This search uses PBEsol in VASP 6.6.1 to find out at which thickness of a film with (001) faces the mean nearest-neighbour distance of AgCl (rock salt) comes to 2.706 Å, within 0.002 Å. For this, the options are 5.4, 10.9, 16.3 and 21.8 Å, with nothing outside that list.

At 10.9 Å, the first result is 2.692 Å. That is below the target, and a single run does not show which way to move, so a second run is made at 16.3 Å. It gives 2.701 Å.

The last step went the right way but not far enough, so the next run goes further, to 21.8 Å. It gives 2.706 Å. That falls within tolerance, which finishes the search in three runs.